**A search among crystals of space group I4/mcm for a crystal with a given band gap**

The question is which of 9 crystals of space group I4/mcm has a band gap of 1.943 eV, within 0.080 eV. We calculate the band gap for one candidate at a time, with PBE in VASP. The following table gives, for each candidate, the formation energy as found in earlier calculations.

| candidate | formation energy (eV/atom) |
|---|---|
| KInTe2 | −0.7043 |
| Ca5Si3 | −0.4863 |
| CsPbBr3 | −1.4076 |
| NaInTe2 | −0.5767 |
| RbInTe2 | −0.7115 |
| LaAlO3 | −3.3175 |
| MgHg2N2 | 1.2297 |
| LiInTe2 | −0.4869 |
| InTe | −0.2888 |

The choice is guided by earlier results for crystals of space group I4/mcm. In those, crystals with a higher formation energy mostly show a smaller band gap. Run 1: LaAlO3, which gives 3.566 eV. Too high. The next candidate should have a higher formation energy, so we take CsPbBr3, whose formation energy is −1.4076 eV/atom. Result: 1.942 eV. That meets the target of 1.943 eV, so the search stops with this crystal.